**Matching a wanted volume per atom within a set of crystals of space group P6_3/mmc**

The task is to find a crystal with a volume per atom of 36.78 Å³, within 1.00 Å³. There are 10 crystals of space group P6_3/mmc to choose from. We calculate them one by one with PBE in the unnamed code.

For each candidate we already know the mean atomic mass:

```
candidate  mean atomic mass (u)
AgI3                      122.1
CsVH3                      37.4
NiCu4                      62.6
HgTe                      164.1
LiCl                       21.2
Ge2H                       48.8
Cs                        132.9
BaCaP3                     54.1
NbMnP2                     52.4
Mg3TiN3                    23.3
```

Earlier results for crystals of space group P6_3/mmc show a pattern. Those with a higher mean atomic mass mostly have a larger volume per atom. We use this to choose the next candidate. We start with Mg3TiN3. The result is 13.81 Å³. The value is below the target. Next comes BaCaP3, whose mean atomic mass is higher at 54.1 u. The result is 23.81 Å³. The result is too low. A crystal with a higher mean atomic mass should help. We choose NiCu4, at 62.6 u, and get 11.71 Å³. This goes against our guide. The result for NiCu4 is further from the target. Clearly the mean atomic mass does not decide everything. The search goes on. A candidate with a higher mean atomic mass should bring the value up. The next one is AgI3, whose mean atomic mass is 122.1 u, and it gives 37.44 Å³. This is the crystal we want. It took four runs to find it.